# Screening minimum direct gaps of crystals that contain selenium

This entry looks for a minimum direct gap of 4.700 eV, to within 0.200 eV, among 12 crystals that contain selenium, calculating one candidate at a time with evGW0@r2SCAN in VASP 6.6.1. No relaxation was part of these runs. The structures had already been relaxed with r2SCAN+rVV10.

Already available for every candidate is the mean atomic mass, listed here.

```
candidate	mean atomic mass (u)
Ge2TeSe (Pmn2_1)	88.0
Se2C (Pna2_1)	56.7
Pb3Te2Se (P-3m1)	159.3
WSe2 (P6_3/mmc)	113.9
Ge4Te3Se (Pmc2_1)	94.0
Se2C (Pnma)	56.7
Ge4Te3Se (Pm)	94.0
Ge2Bi2Se5 (P-3m1)	106.5
Se2C (Pa-3)	56.7
Se2C (rutile)	56.7
W2TeSe3 (P3m1)	122.0
Ge3Te2Se (P3m1)	92.0
```

For crystals that contain selenium, past results show a higher mean atomic mass usually together with a smaller minimum direct gap. Candidates are picked accordingly.

For Ge3Te2Se, the first candidate, the calculated minimum direct gap is 0.784 eV. Below target, so the next pick is Se2C (Pna2_1), whose mean atomic mass, 56.7 u, is lower. Result: 4.530 eV. Found it. This crystal meets the tolerance after two runs.